The question here is which of 13 sheets that contain aluminium has an ionisation energy of 4.77 eV, within 0.10 eV. The ionisation energy is calculated one candidate at a time with PBE+D3(BJ) in GPAW 26.7.0.

From previous calculations, the band gap is known for all of the candidates. These values are collected in the table.

| candidate | form | band gap (eV) |
|---|---|---|
| AlClO | 2 layers | 5.838 |
| AlGaCl6 | 2 layers | 3.804 |
| MgAl2H8 | 2 layers | 4.576 |
| AlAuSe2 | 4 layers | 0.424 |
| AlCl3 | 5 layers | 5.324 |
| AlOF | single layer | 5.724 |
| AlGaIn2Se6 | single layer | 1.166 |
| Li3AlGa2S6 | 3 layers | 2.117 |
| Al2Cu2Bi2S3Cl8 | 2 layers | 1.293 |
| AlCuI4 | 3 layers | 0.472 |
| AlHO2 | single layer | 4.273 |
| AlAgCl4 | 3 layers | 2.956 |
| Al2PCl | single layer | 0.675 |

Previous results for sheets that contain aluminium indicate that the ionisation energy is mostly higher where the band gap is larger. This relation guided the search.

The search starts with AlGaCl6, which gives 7.84 eV. The value is too high. The next choice is therefore AlAuSe2, which has a smaller band gap of 0.424 eV, and its result is 4.75 eV. This is within the tolerance of the target, so this crystal is the one that was looked for.